I am looking for the biaxial strain in the (001) plane at which the strain normal to the plane of Cd4Te2SeS (Pm) comes to -2.226 % (within 0.200 %), using PET-OMat-S in UPET. I have set up calculations at -2.4, -1.2, +1.2 and +2.4 % only. Settings between these values are not possible.

At -2.4 % I get 2.475 %. The value so far was too high. Since a crystal that is stretched in a plane usually gets thinner across it, I moved to +1.2 %, on the side this points to, and obtained -1.161 %. The linear estimate from the last two runs is about +2.3 %. At +2.4 %, the nearest setting I can use, the result is -2.294 %. This result lies within the tolerance, and I ended the search at this point.